Which of 11 crystals of three elements has an effective electron mass of 0.13 mₑ, within 0.03 mₑ? Calculations in VASP with SCAN answer this, one candidate after another. For each candidate, earlier calculations provide the minimum direct gap. The table collects these values.

```
candidate                   minimum direct gap (eV)
CuScO2 (R-3m)                                 2.493
ZnPbTe2 (P-4m2)                               1.429
Al2InSb3 (I-4m2)                              1.018
LaNbO4 (Cmmm)                                 2.793
In5BN6 (P31m)                                 0.376
CsCdBr3 (cubic perovskite)                    1.696
ScBN2 (P-4m2)                                 0.988
In2CdS4 (spinel)                              1.834
Ca2GeO4 (I4/mmm)                              4.298
TiSnO4 (Cc)                                   4.497
Al2InAs3 (I-4m2)                              1.462
```

Earlier results for crystals of three elements show a pattern. Those with a larger minimum direct gap mostly have a larger effective electron mass. This guides our choice among them. The first candidate is Ca2GeO4. Its effective electron mass comes out at 0.43 mₑ. The value is too high. We therefore choose a crystal with a smaller minimum direct gap. That crystal is LaNbO4, with 2.793 eV. It gives 0.81 mₑ. Against the rule of thumb, LaNbO4 moved the value away from the target. The minimum direct gap is therefore not the only thing that matters. The search proceeds. Since the result is too high, the next candidate has a smaller minimum direct gap. It is In2CdS4, whose minimum direct gap is 1.834 eV. The calculation gives 0.14 mₑ. The value meets the target of 0.13 mₑ. The search ends with this crystal.